### Tuning the volume per atom of Ba2ScTaO6 (Pmm2) through the strain along [100] under uniaxial stress

For Ba2ScTaO6 (Pmm2), the goal is a volume per atom of 13.771 Å³ within 0.020 Å³, and PBEsol calculations in VASP are used to find the strain along [100] under uniaxial stress that achieves it. Because the runs could be performed only at -3, -1.5, 0 and +1.5 %, the search for the wanted value is restricted to these settings.

We begin at 0 %, which yields 13.822 Å³.

The value so far was too high. Because stretching a crystal usually gives it more volume, the next run used −3 %, which gave 13.640 Å³.

Following a linear estimate of about −0.8 % from the last two runs, we take the closest available setting, −1.5 %, which gives 13.726 Å³.

The target of 13.771 Å³ falls between the results for −1.5 % and 0 %, and since no setting lies between these two, the search stops here without success. Of the pair, −1.5 % comes closest, at 13.726 Å³. A linear estimate between the two gives about −0.8 %.